The question is which of 9 crystals of space group I-42d has a maximum zone-centre phonon frequency without LO shift of 309 cm⁻¹ to within 20 cm⁻¹. The maximum zone-centre phonon frequency without LO shift is obtained candidate by candidate from MACE-MPA-0 calculations in MACE.

We begin from the mean nearest-neighbour distances obtained in earlier calculations, shown for each candidate in the table that follows.

| candidate | mean nearest-neighbour distance (Å) |
|---|---|
| KInSe2 | 2.7897 |
| InSn3 | 3.0628 |
| CdSnP2 | 2.5615 |
| GaAgO2 | 2.0100 |
| MgGeN2 | 1.9453 |
| AlAuSe2 | 2.4857 |
| MgGeBi2 | 2.8074 |
| LiGaS2 | 2.3451 |
| CdSiAs2 | 2.4670 |

Since earlier results for crystals of space group I-42d show that a larger mean nearest-neighbour distance mostly comes with a lower maximum zone-centre phonon frequency without LO shift, we choose the next candidate with this in mind. Beginning with InSn3, we find a maximum zone-centre phonon frequency without LO shift of 125 cm⁻¹. That is too low, so the next candidate should have a smaller mean nearest-neighbour distance: KInSe2, with 2.7897 Å, which gives 206 cm⁻¹. A straight line through the last two results puts the target at a mean nearest-neighbour distance of about 2.4424 Å. Of the candidates left, CdSiAs2 comes nearest with 2.4670 Å, and it gives 340 cm⁻¹. Drawing a straight line through the last two results, we expect the target near a mean nearest-neighbour distance of 2.5417 Å. The closest remaining candidate is CdSnP2 (2.5615 Å), which yields 314 cm⁻¹. The search is thus finished after four runs, since this crystal is the one we set out to find.